We search 11 crystals of 5 elements for one whose volume per atom equals 21.099 Å³ within 0.500 Å³. Each candidate requires a calculation with PET-MAD-S 1.6, carried out in UPET 0.3.1.

The following table gives the known mean atomic mass of every candidate.

```
candidate,structure,mean atomic mass (u)
Li2TaNbN2Cl2,P3m1,48.3
AlGa2In2BAs6,Cm,71.4
BaLiLaHf3O9,P3m1,64.2
Al4In4Sb3AsP4,R3m,70.7
LaYScAlO6,R3,39.6
Ta2Nb2TeC2S,Pmm2,91.4
AlGaIn2As2N2,Pc,63.0
NaLaZn2Cd2P4,Pm,64.1
Cs2LaYZn2Te6,C2/m,115.8
Cu2SeC2SN2,Pm,36.3
Ca2Mg2ScHfGe4,Amm2,64.3
```

Earlier results for crystals of 5 elements show that those with a higher mean atomic mass mostly have a larger volume per atom. This guides the choice of the next candidate. We begin with Al4In4Sb3AsP4, which gives 26.638 Å³. The result exceeds the target. The next candidate therefore has a lower mean atomic mass: Li2TaNbN2Cl2 (48.3 u), which gives 13.247 Å³. From the last two results, a linear estimate places the target near a mean atomic mass of 61.4 u. AlGaIn2As2N2, with 63.0 u, is the nearest candidate left and gives 18.881 Å³. The result falls short of the target. The next candidate therefore has a higher mean atomic mass: Ca2Mg2ScHfGe4 (64.3 u), which gives 20.996 Å³. With this value the target of 21.099 Å³ is met within the tolerance, and this crystal is taken as the one sought.